At which pressure does BaCaTi2O6 (Pm) have an effective electron mass of 0.67 mₑ, within 0.01 mₑ? We answer this question with PBEsol calculations in VASP. Only the settings 0, 4, 8 and 12 GPa are open to us for calculations.

We begin with a run at 8 GPa, which gives 0.56 mₑ. Because the result is too low and one run gives no direction, we add a run at 4 GPa, which yields 0.60 mₑ.

The last two runs suggest, by a straight line, that the target lies at about -3.0 GPa. We therefore run at 0 GPa, the closest available choice, and get 0.67 mₑ. This lies within the tolerance of the target, so the search ends after three runs.